Among 13 crystals of three elements, we look for a crystal whose band gap equals 4.534 eV within 0.100 eV. Each candidate is calculated in turn with HSE06@PBE in GPAW. A relaxation with rev-vdW-DF2 provides the crystal structures used here.

The table below lists the mean atomic mass of each candidate, which is known beforehand.

```
candidate        mean atomic mass (u)
PtGeO2 (P4mm)                      75
ZnPb2O3 (P4mm)                     88
WMoTe4 (P3m1)                     132
Sn3SO6 (Cmcm)                      48
In3B5N8 (Pmm2)                     32
In2SeS (P-6m2)                     85
CdSn3O4 (Cm)                       67
AlB2N3 (Amm2)                      15
WCl2O2 (Pmc2_1)                    57
CdSn3S4 (C2/m)                     75
Ca3SO6 (P2_1/m)                    25
WMo3S8 (Pmm2)                      61
MgSiF6 (P4/mmm)                    21
```

The choice follows a trend from earlier results for crystals of three elements: those with a higher mean atomic mass mostly show a smaller band gap.

The search begins with MgSiF6, which yields 3.826 eV.

Since the result is too low, the next candidate has a lower mean atomic mass. For AlB2N3 (15 u), we obtain 4.475 eV.

This crystal therefore matches the target of 4.534 eV, and the search stops after two runs.